### Adjusting biaxial strain in its plane to reach a target ionisation energy for Bi4Sb2Te9 (single layer)

Search over biaxial strain in its plane for Bi4Sb2Te9 (single layer): the ionisation energy should come to 5.13 eV within 0.01 eV. Calculations: PBEsol, the unnamed code. The available settings are -1, -0.5, 0, +0.5 and +1 %, and no runs can be made at other values.

At 0 % the calculation gives 5.16 eV.

Above target. To find the direction, a second run at -1 %: 5.09 eV.

On a straight line through the last two runs, the target falls at about -0.43 %. The run at -0.5 %, closest to that, gives 5.13 eV.

That lies close enough to the target of 5.13 eV, and the search stops here after three runs.